For AlGa3O6 (Cm), I want the biaxial strain in the (001) plane that puts the strain normal to the plane at 1.04 %, within 0.20 %. The runs use PBEsol in Quantum ESPRESSO 7.5. Runs were possible only at -3, -1.5, +1.5 and +3 %, so the answer is limited to these settings.

The run at +1.5 % comes first and gives -0.89 %. The last result was too low. Since a crystal that is stretched in a plane usually gets thinner across it, the target lies toward -3 %, and that run gave 2.22 %.

From a straight line through the last two points, the target should lie at about -1.3 %. The closest setting I can use is -1.5 %, and it gives 1.03 %. It meets the target of 1.04 % within the tolerance, so I made no further runs.